The question in this section is which of 11 crystals that contain phosphorus has a mean nearest-neighbour distance of 2.379 Å, to within 0.010 Å. The mean nearest-neighbour distance was calculated one candidate at a time with PET-OMAD-S+D3(BJ) in UPET. The table below gives the mean atomic mass of every candidate, which was known beforehand.

```
candidate	structure	mean atomic mass (u)
AlGa3B4P4N4	P-6m2	28.71
AlGa3SbP3	P3m1	56.35
Ga6SbAsP4	Cm	61.58
NaSrIn3P4	P-43m	64.33
AlGa3P4	P-43m	45.01
Ga3In2P5	R3m	59.37
Al3GaAs2P2	Pm	45.31
SrIn2P2	P6_3/mmc	75.84
Al2Ga3P5	R3m	41.80
AlInAsP	R3m	61.92
AlGa4P5	R3m	46.07
```

For crystals that contain phosphorus, earlier results suggest that a higher mean atomic mass usually goes with a larger mean nearest-neighbour distance. This trend helped to decide which candidate to try next. The search started with SrIn2P2, giving a mean nearest-neighbour distance of 2.673 Å. As this is too high, a crystal with a lower mean atomic mass was needed, and AlGa3SbP3, at 56.35 u, gives 2.373 Å. The result is within the tolerance of the target, which means this is the crystal being looked for. The search took two runs.